Calculations with LDA in VASP were made, one candidate at a time, to find which of 9 crystals of space group P6_3/mmc that contain germanium had a volume per atom of 10.7 Å³ within 0.4 Å³.

Known values of the mean atomic mass for the candidates were as follows:

<table>
<tr><th>candidate</th><th>mean atomic mass (u)</th></tr>
<tr><td>Ge</td><td>72.6</td></tr>
<tr><td>MnFeGe</td><td>61.1</td></tr>
<tr><td>Fe3Ge</td><td>60.0</td></tr>
<tr><td>TaGe</td><td>126.8</td></tr>
<tr><td>Cr2GeC</td><td>47.2</td></tr>
<tr><td>TiGe</td><td>60.2</td></tr>
<tr><td>Zr2Fe3Ge</td><td>70.4</td></tr>
<tr><td>CoGe</td><td>65.8</td></tr>
<tr><td>SiGe</td><td>50.4</td></tr>
</table>

Among crystals of space group P6_3/mmc that contain germanium, earlier results had shown that the volume per atom was mostly larger where the mean atomic mass was higher. The candidates were picked with this in mind. The search began with Zr2Fe3Ge, which gave 13.8 Å³. The result was too high. Next came TiGe, with a lower mean atomic mass of 60.2 u, which gave 20.3 Å³. Against the rule of thumb, TiGe took the result further from the target. The mean atomic mass was clearly not the only factor, and the search continued. Since the value exceeded the target, Cr2GeC, with its lower mean atomic mass of 47.2 u, was taken next, giving 10.6 Å³. The crystal sought had been found, after three runs.